Picking a crystal by longitudinal speed of sound among crystals that contain strontium

Task: among 10 crystals that contain strontium, find one with a longitudinal speed of sound of 2.4 km/s, within 0.1 km/s. Each candidate is calculated separately with PET-OMAD-S in UPET. Each candidate's mean atomic mass is given below. It does not need to be calculated:

| candidate | mean atomic mass (u) |
|---|---|
| Sr2FeH6 (Fm-3m) | 26.35 |
| Sr3Zn6Sb3AsP2 (P31m) | 77.15 |
| SrCa3Pb12 (Im-3m) | 168.39 |
| BaSrBi6 (P4/mmm) | 184.85 |
| SrCl2 (Pnnm) | 52.84 |
| Sr6ZrO8 (Fm-3m) | 49.66 |
| Sr2H2BrCl (P4mm) | 48.77 |
| SrCuAgGe2 (I-4m2) | 80.86 |
| SrPb2 (CdI2 type) | 167.34 |
| Sr2CuO3 (Immm) | 47.80 |

In earlier results for crystals that contain strontium, crystals with a higher mean atomic mass mostly show a lower longitudinal speed of sound. That is the rule used here to select candidates.

As a first candidate, SrCuAgGe2 gives 4.2 km/s. Too high. A higher mean atomic mass is needed, so SrCa3Pb12 (168.39 u) is next, giving 2.5 km/s. Since the result lies within the tolerance, the search is over and this crystal is the one sought.